This section searches 9 crystals of space group R-3 that contain oxygen for one with a band gap of 4.69 eV, within 0.10 eV, calculating one candidate at a time with PBE in VASP. For each candidate, earlier calculations provide the formation energy:

| candidate | formation energy (eV/atom) |
|---|---|
| La2AlGaO6 | −2.993 |
| Ba2ZnB6O12 | −2.514 |
| K2SnH6O6 | −1.352 |
| LuAl3O6 | −3.082 |
| KNbO3 | −2.561 |
| KSbO3 | −1.640 |
| Li2NbBiO6 | −1.894 |
| ZrMoH2O6 | −1.786 |
| LaTaSn2O6 | −2.310 |

In earlier results for crystals of space group R-3 that contain oxygen, those with a higher formation energy were mostly the ones with a smaller band gap. This is used to pick the next candidate.

A first calculation, for ZrMoH2O6, yields a band gap of 1.51 eV.

Too low. Moving to a lower formation energy, the next choice is LuAl3O6 (−3.082 eV/atom), which yields 4.69 eV.

That is close enough to 4.69 eV, so the search stops after two runs.